For CaIn (I4/mmm), I searched for the share of Ca replaced by La that brings the lattice parameter c to 8.409 Å ± 0.030 Å. All runs used PBEsol in VASP. Calculations can be carried out at 0, 25, 50, 75 and 100 % and at no other setting.

Starting point: 75 %, result 8.921 Å. The value is above the target. To find the direction, I tried 50 %, which gave 8.790 Å. The value moved the right way, but not enough. The next run, at 0 %, gave 8.308 Å. The target lies between the results at 0 % and 50 %, so I ran 25 % next. It gave 8.412 Å. The result lies within the tolerance of the target, so no further runs are needed.